Density of states near the Fermi level of TaN (WC type) as a function of thickness of a film with (11-20) faces

For TaN (WC type), the thickness of a film with (11-20) faces is sought at which the density of states near the Fermi level equals 0.561 states/eV per atom, with a tolerance of 0.007 states/eV per atom. The values are obtained from calculations with PBE in CP2K 2026.2. Structural relaxation preceded these calculations and was performed with PBEsol. Only the settings 5.9, 7.3, 8.8 and 10.2 Å are accessible to calculation.

The search begins at 8.8 Å, where the result is 0.502 states/eV per atom. As the value is too low and the direction of change is not yet known, a second run at 7.3 Å is performed, with a result of 0.524 states/eV per atom. Since the previous change was in the right direction but too small, the setting is advanced to 5.9 Å, where the result is 0.562 states/eV per atom. With this result the target of 0.561 states/eV per atom is met within the tolerance, and the search is complete.